**Determination of the pressure that yields a target lattice parameter c in BN (wurtzite)**

This section determines the pressure at which the lattice parameter c of BN (wurtzite) equals 4.2224 Å to within 0.0020 Å, using PW91 calculations in ABINIT 10.8.3. Runs can be performed at 0, 3, 6 and 9 GPa and at no other settings.

Starting at 6 GPa, the calculation returns 4.2001 Å. The current value is too low. It is known that pressure usually shortens the lattice parameters. The search therefore moves to 0 GPa, which yields 4.2218 Å. The target, 4.2224 Å, is thus reached within the tolerance after two runs.